We have 11 crystals of two elements and want one whose volume per atom is 16.2 Å³, give or take 0.6 Å³. The volume per atom is calculated with VASP at the PBE level, one crystal at a time. The following table gives the mean atomic mass of each candidate. These values are already known.

<table>
<tr><th>candidate</th><th>mean atomic mass (u)</th></tr>
<tr><td>NaMo3 (Cu3Au type)</td><td>77.7</td></tr>
<tr><td>PdBi (rock salt)</td><td>157.7</td></tr>
<tr><td>Mn2Sn (R-3m)</td><td>76.2</td></tr>
<tr><td>Tl3Cu (Cu3Au type)</td><td>169.2</td></tr>
<tr><td>Ga2S (P-6m2)</td><td>57.2</td></tr>
<tr><td>Tl2I (rutile)</td><td>178.6</td></tr>
<tr><td>Si3Sn2 (P-6m2)</td><td>64.3</td></tr>
<tr><td>BP2 (fluorite)</td><td>24.3</td></tr>
<tr><td>LiH3 (I4/mmm)</td><td>2.5</td></tr>
<tr><td>MgH (P4/mmm)</td><td>12.7</td></tr>
<tr><td>CaO (CsCl type)</td><td>28.0</td></tr>
</table>

Earlier results for crystals of two elements show that those with a higher mean atomic mass mostly have a larger volume per atom. We use this to guide our choice.

Our first calculation is for Tl3Cu, and it gives 26.2 Å³. Since the value is too high, we look for a lower mean atomic mass. NaMo3 has 77.7 u, and its result is 16.5 Å³. That is close enough to the target of 16.2 Å³, so the search ends with this crystal.